The question is which of 14 crystals of three elements has a Young's modulus of 53.9 GPa, to within 10.0 GPa. The Young's modulus is calculated for one candidate at a time with UPET at the PET-OMat-S level.

From earlier work, the volume per atom is available for each of the candidates, and is collected in the following table.

| candidate | volume per atom (Å³) |
|---|---|
| VCrTe3 (R-3) | 24.66 |
| VAlSb (P3_112) | 16.98 |
| W3MoO12 (P4/mmm) | 14.24 |
| CoNiPt (Imm2) | 12.57 |
| Ni3Pd3Sn2 (Pm) | 14.78 |
| SiGe2Pb (P1) | 27.12 |
| TaAlN2 (P-6) | 10.76 |
| V2Co3Cu3 (C2/m) | 11.53 |
| Ta3NbN4 (C2/c) | 10.79 |
| NbV3Si4 (Pmmm) | 13.76 |
| Ru2TeSe3 (P2_1) | 19.13 |
| ZrMoN2 (P312) | 11.22 |
| Fe3CoNi2 (Pmmm) | 11.22 |
| In6Sb5P (Pmm2) | 34.68 |

The choice is guided by earlier results for crystals of three elements, in which the Young's modulus is mostly lower where the volume per atom is larger.

First in line is Fe3CoNi2, with a calculated Young's modulus of 166.2 GPa. The value lies above the target, and Ru2TeSe3, whose volume per atom of 19.13 Å³ is larger, is tried next. The result is 200.6 GPa. The result for Ru2TeSe3 has moved away from the target, contrary to the rule of thumb, so the volume per atom is evidently not all that matters. The search continues nonetheless. The next candidate, SiGe2Pb, has a larger volume per atom, namely 27.12 Å³, since the last result was too high. Its value is 67.1 GPa. Being too high, the result points towards a larger volume per atom. The choice falls on In6Sb5P (34.68 Å³), which gives 51.1 GPa. As the value lies within the tolerance of the target, this crystal is the one sought, found after four runs.